Searching crystals of space group P6_3/mmc for a given maximum zone-centre phonon frequency without LO shift

The candidates are 8 crystals of space group P6_3/mmc. The goal is a maximum zone-centre phonon frequency without LO shift of 430.34 cm⁻¹, within 10.00 cm⁻¹. Each candidate is calculated separately with PET-OMat-S in UPET.

For each candidate, the bulk modulus is already known from earlier calculations. The table shows these values.

```
candidate	bulk modulus (GPa)
Na3Sb	18
AlAuS2	76
GdAlCu	68
Zr2RuC	160
Na3As	21
Nb2Co3Ni	195
Na2LiSn	20
Na3P	24
```

The choice of candidates is guided by earlier results for crystals of space group P6_3/mmc. In these, the maximum zone-centre phonon frequency without LO shift is mostly higher when the bulk modulus is higher. The first candidate is Na2LiSn. Its maximum zone-centre phonon frequency without LO shift comes out as 273.61 cm⁻¹. Since the value is too low, the next crystal needs a higher bulk modulus. AlAuS2 has a bulk modulus of 76 GPa. Its calculated value is 483.45 cm⁻¹. From the two latest results, a linear estimate puts the target at a bulk modulus of 62 GPa. The next candidate is GdAlCu, whose bulk modulus is 68 GPa. The calculation gives 275.30 cm⁻¹. The search ends without a match. The results so far and the search rule place the wanted bulk modulus between 68 GPa and 76 GPa. None of the untried candidates has a value in that range. The closest result was for AlAuS2, with 483.45 cm⁻¹.